Question: at what strain along [100] under uniaxial stress does the uniaxial stress of SiGeO4 (Cmmm) reach -5.46 GPa, within 0.50 GPa? I answered this with rigid-ion Morse calculations in LAMMPS. Only -1.5, -0.75, +0.75 and +1.5 % can be run, and nothing in between.

A first run at +0.75 % yields 2.49 GPa. The value so far is too high. Since more stretching needs more tensile stress, the next setting to try is -1.5 %, which gives -5.52 GPa. This meets the target within the tolerance. Total: two runs.